Biaxial strain in the (010) plane as a handle on the density of TiVO4 (Cmmm)

Using PBEsol in Quantum ESPRESSO, we vary the biaxial strain in the (010) plane for TiVO4 (Cmmm) until its density comes to 4.423 g/cm³, within 0.006 g/cm³. We can run the calculations at -0.5, 0, +0.5 and +1 %, and at no other settings.

Our first run is at 0 %. It yields 4.492 g/cm³. Because stretching a crystal usually lowers its density, a value that is too high calls for +0.5 % next. This run gives 4.456 g/cm³. From the last two runs, a linear estimate places the target at about +0.96 %. At +1 %, the nearest available setting, we obtain 4.420 g/cm³. This result is close enough to 4.423 g/cm³, so we stop here.